The aim is to find which of 11 crystals that contain zirconium has a minimum direct gap of 3.68 eV, within 0.20 eV. The minimum direct gap is calculated with PBE in VASP, one candidate at a time.

Earlier calculations give the mean nearest-neighbour distance of each candidate, as listed in the following table.

| candidate | structure | mean nearest-neighbour distance (Å) |
|---|---|---|
| Sr2ZrHfO6 | P4/mcc | 2.1978 |
| ZrHfTi2O8 | Pmmm | 2.0183 |
| KZrAuS3 | Cmcm | 2.6149 |
| ZrO2 | Pbca | 2.0679 |
| ZrSiO4 | F-43m | 1.6888 |
| ZrHf2GeO8 | Amm2 | 1.9653 |
| ZrHf2O6 | C222 | 1.9525 |
| ZrSiSn2O6 | Amm2 | 1.8862 |
| Zr2HfO6 | C2 | 1.9589 |
| Ce2ZrO6 | I4/mmm | 2.2988 |
| ZrHf3S8 | P-4m2 | 2.5346 |

Earlier results for crystals that contain zirconium indicate that the mean nearest-neighbour distance and the minimum direct gap mostly move in opposite directions. Candidates with a larger mean nearest-neighbour distance are therefore expected to have a smaller minimum direct gap. The first calculation is made for Zr2HfO6 and yields 4.66 eV. Since the result is above the target, a crystal with a larger mean nearest-neighbour distance is chosen next. This is Sr2ZrHfO6, whose mean nearest-neighbour distance is 2.1978 Å, and its result is 3.87 eV. That result is within the tolerance, so this is the crystal that was sought.